Screening crystals of space group P2/m by minimum direct gap

We calculate the minimum direct gap of 8 crystals of space group P2/m with GLLB-SC in GPAW, one candidate at a time, until one comes within 0.100 eV of 4.491 eV. Structure relaxation was done in an earlier step, using r2SCAN.

To guide the choice, here is the known mean atomic mass of each candidate.

\begin{tabular}{lr}
\hline
candidate & mean atomic mass (u) \\
\hline
SiSn3O8 & 42.7 \\
Pb8Se5S3 & 134.3 \\
TaVO5 & 44.6 \\
Hf3TiO8 & 59.3 \\
BaCaMg4P4 & 39.9 \\
Mg6ZnCdO8 & 28.2 \\
Nb2O5 & 38.0 \\
Y4AsClO4 & 53.0 \\
\hline
\end{tabular}

In earlier results for crystals of space group P2/m, the minimum direct gap was mostly smaller where the mean atomic mass was higher. We use that to pick the next candidate.

1. First up is Pb8Se5S3. The calculation gives a minimum direct gap of 1.006 eV.
2. Since we fell short, the next choice is Y4AsClO4, with a lower mean atomic mass of 53.0 u. Its result is 2.536 eV.
3. The result is below the target. Next is Mg6ZnCdO8, whose mean atomic mass is lower at 28.2 u, and it comes out at 5.057 eV.
4. Going by a straight line through the last two points, the target should sit at a mean atomic mass of about 33.8 u. The best match still available is Nb2O5, with 38.0 u. Its result is 4.469 eV.

The result lies within the tolerance, which makes this crystal the answer.